Which of these 10 crystals of space group Pm has a maximum atomic spin moment of 0.323 μB, to within 0.040 μB? We work through them one at a time with PBEsol in GPAW.

Earlier calculations give the density of states near the Fermi level for each candidate, as listed below.

```
candidate    DOS within 0.2 eV of the Fermi level (states/eV per atom)
CoRu3Si2Ge2                                                       0.67
Co2Cu3Ag                                                          0.81
Co3Pd3Si2Ge                                                       0.80
CoRu                                                              1.35
Co3IrSi3Ge                                                        0.45
Fe2CuPtB4                                                         0.47
CoPd3Pt2Si3                                                       0.52
CdCo3O4                                                           0.75
Al2CoNi                                                           0.65
Co3Ag3Sn2                                                         0.98
```

For crystals of space group Pm, earlier results show a maximum atomic spin moment that is mostly larger where the density of states near the Fermi level is higher. We let this guide which candidate to try.

We begin with Fe2CuPtB4 and obtain 0.616 μB. That is too high, so next we take a crystal with a lower density of states near the Fermi level: Co3IrSi3Ge, whose density of states near the Fermi level is 0.45 states/eV per atom. It gives 0.324 μB. That is close enough to 0.323 μB, and this crystal is the one we were after.